## A search over biaxial strain in the (110) plane for a chosen Fermi velocity of BaMnAu2 (P4/mmm)

This search concerned the biaxial strain in the (110) plane needed for BaMnAu2 (P4/mmm) to reach a Fermi velocity of 4.852 ×10⁵ m/s, within 0.004 ×10⁵ m/s. The Fermi velocity was calculated with PBEsol, using VASP. Runs were possible at -1, -0.5, 0, +0.5 and +1 % and at no intermediate or further settings.

A first run was made at 0 % and gave 4.814 ×10⁵ m/s. The value lay below the target, but one run did not indicate the direction of change. A second run at +0.5 % gave 4.788 ×10⁵ m/s. Drawing a straight line through the last two results placed the target near -0.73 %. The closest setting available was -0.5 %, and it gave 4.832 ×10⁵ m/s. A linear estimate from the last two runs put the target at about -0.95 %, so the next run was made at the nearest available setting, -1 %. It gave 4.849 ×10⁵ m/s. Since this fell within the tolerance, the search stopped after four runs.